This section describes a search over 15 crystals of three elements. The target is a minimum direct gap of 4.605 eV, with a tolerance of 0.200 eV, and each minimum direct gap is computed with GLLB-SC in GPAW, one candidate at a time. Before these calculations, the structures were relaxed with a different method, PBE.

Each candidate's mean atomic mass is already available and is shown in the table.

\begin{tabular}{lrr}
\hline
candidate & structure & mean atomic mass (u) \\
\hline
CaCN2 & R-3m & 20.0 \\
KBrO3 & R3m & 33.4 \\
Ca2HN & P-3m1 & 23.8 \\
Cd2PbF6 & I4/mmm & 60.7 \\
ScInN2 & Pna2\_1 & 46.9 \\
Si2GeC3 & P6\_3mc & 27.5 \\
In2CdSe4 & I-4 & 94.0 \\
Ga2AsP & C2/m & 61.3 \\
MgHfAs2 & I-42d & 88.2 \\
Zn2SiO4 & I-42d & 31.8 \\
TiSi3O8 & P3 & 21.7 \\
Zn2SeS & P6\_3mc & 60.4 \\
BaMg2Sb2 & P-3m1 & 85.9 \\
Si2Ge3Sn & I-4m2 & 65.5 \\
TaNbO5 & Pm & 50.6 \\
\hline
\end{tabular}

In crystals of three elements, as earlier results show, the minimum direct gap mostly decreases as the mean atomic mass becomes higher. This served as our guide in the search.

First we calculate KBrO3 and obtain 6.111 eV. Since the value is too high, the next choice is TaNbO5, with a higher mean atomic mass of 50.6 u. Its result is 4.438 eV. This is within the tolerance of the target value, so this crystal is the one we wanted and no further candidates need to be checked.